At what biaxial strain in the (0001) plane is the density of CdZnS2 (P3m1) equal to 4.463 g/cm³, within 0.008 g/cm³? PBEsol calculations in VASP give the answer. The search is limited to 0, +1, +2 and +3 %, as runs at other settings are not possible.

The search starts at +1 %, with a result of 4.524 g/cm³.

So far the result is too high. Because stretching a crystal usually lowers its density, the search moves to +2 %, which gives 4.468 g/cm³. The result lies within the tolerance, so no further run is needed.